Which strain along [100] under uniaxial stress brings the density of NaCuO (I4/mmm) to 3.60 g/cm³, within 0.01 g/cm³, was established by successive PBE calculations with VASP. Only the settings -3, -1.5, 0, +1.5 and +3 % can be examined, as the runs are restricted to these values.

The first calculation, at −3 %, gives 3.66 g/cm³. Because stretching a crystal usually lowers its density, a result that is too high points to the side of the range where 0 % lies, and the run at that setting gave 3.62 g/cm³. A straight line through the last two results reaches the target at about +1.5 %. The nearest available setting is +1.5 %, which gives 3.60 g/cm³. This is close enough to the target of 3.60 g/cm³, and the search ended after three runs.